Candidates: 10 crystals of 5 elements. Wanted: a formation energy of −2.809 eV/atom, tolerance 0.100 eV/atom. The formation energy is computed candidate by candidate with PBEsol in GPAW. Each candidate's mean atomic mass is known in advance:

| candidate | structure | mean atomic mass (u) |
|---|---|---|
| Sn5PbTeSe2S3 | Cm | 98.5 |
| Cd3Hg3TeSe2S3 | P31m | 110.1 |
| LaYTaNbO8 | C2 | 52.5 |
| BaSr2TiWO8 | R3m | 51.7 |
| Zn3Hg3TeSe2S3 | P31m | 98.3 |
| ScZnCdCuS4 | I-4 | 51.8 |
| Na2CdSnSe3S | Cm | 68.3 |
| Sn4Pb4TeSe3S4 | R3m | 112.3 |
| Zn2Cd2TeSeS2 | P-42_1m | 78.3 |
| AlGa2InSbAs3 | Cm | 78.5 |

Guide for this search: among crystals of 5 elements, those with a higher mean atomic mass mostly have a higher formation energy. This comes from earlier results.

The search starts with Zn2Cd2TeSeS2, which gives −0.576 eV/atom. The result is above the target. BaSr2TiWO8 has a lower mean atomic mass (51.7 u) and is tried next. It gives −2.843 eV/atom. The target was −2.809 eV/atom. This crystal meets it. No further candidates are needed.